To find the strain along [001] under uniaxial stress for which the uniaxial stress of ZrTiTe4 (P2/m) equals 1.41 GPa within 0.10 GPa, we run a series of rev-vdW-DF2 calculations in VASP. Runs are only possible at the following settings: -2, -1, +1 and +2 %.

Our first run is at −2 % and gives −1.48 GPa. It is well established that more stretching needs more tensile stress. With the current value too low, the sensible next choice is +1 %, and it yields 0.72 GPa. A linear estimate from the last two results puts the target near +1.9 %. We therefore run at +2 %, the closest available setting, and obtain 1.42 GPa. This is close enough to the target of 1.41 GPa, within the tolerance, and the search ends after three runs.